Finding the biaxial strain in the (010) plane that gives Nb2O5 (C2/m) a target effective electron mass

The question addressed here is what biaxial strain in the (010) plane gives Nb2O5 (C2/m) an effective electron mass of 0.69 mₑ, to within 0.01 mₑ. Each step is a calculation with r2SCAN, carried out in VASP. The available settings are limited to -2, -1, 0, +1 and +2 %.

Starting at 0 %, the value obtained is 0.66 mₑ. Being too low, the first result leaves the direction open. A second run at +2 % returns 0.74 mₑ. A straight line through the last two runs reaches the target at about +0.7 %. The nearest available setting is +1 %, which gives 0.69 mₑ. The result falls within the tolerance, which completes the search.